To find a crystal among 9 films with (11-20) faces whose surface energy equals 2.2 J/m² within 0.1 J/m², we calculated the surface energy candidate by candidate using PBE in the unnamed code.

The table below lists the mean nearest-neighbour distance of each candidate, as known from earlier calculations.

| candidate | crystal structure | film | mean nearest-neighbour distance (Å) |
|---|---|---|---|
| La2AlFeO6(11-20) | R-3 | 8.3 Å | 1.992 |
| Be3CdTe2S2(11-20) | R3m | 5.9 Å | 2.233 |
| TiAlO3(11-20) | R-3 | 9.9 Å | 1.872 |
| SiGe2Pb(11-20) | R3m | 10.6 Å | 2.514 |
| WSi3C4(11-20) | P3m1 | 6.2 Å | 1.839 |
| GaInAs2(11-20) | R3m | 4.2 Å | 2.486 |
| ZrTiInN(11-20) | P-6m2 | 8.0 Å | 2.306 |
| WN(11-20) | WC type | 7.2 Å | 2.139 |
| Mg3HgSeS3(11-20) | P3m1 | 6.2 Å | 2.438 |

Earlier results for films with (11-20) faces link a larger mean nearest-neighbour distance to a lower surface energy in most cases, and this tendency served as a guide in choosing among them.

We began with La2AlFeO6(11-20), for which the calculation yields 0.9 J/m². The value falls short of the target, and we therefore selected WSi3C4(11-20), whose mean nearest-neighbour distance of 1.839 Å is smaller. Its calculation gives 2.2 J/m². With agreement within the tolerance, this crystal is the one sought, found after two runs.